A search was made for the biaxial strain in the (0001) plane at which the volume per atom of C (R-3m) equals 8.697 Å³ to within 0.020 Å³, using rev-vdW-DF2 as implemented in Quantum ESPRESSO. Only the settings -0.75, 0, +0.75 and +1.5 % can be examined, as the runs are restricted to these values.

The first calculation, at +0.75 %, gives 8.845 Å³.

Because stretching a crystal usually gives it more volume, a result that is too high points to the side of the range where 0 % lies, and the run at that setting gave 8.701 Å³. That result falls within the tolerance, which brought the search to an end.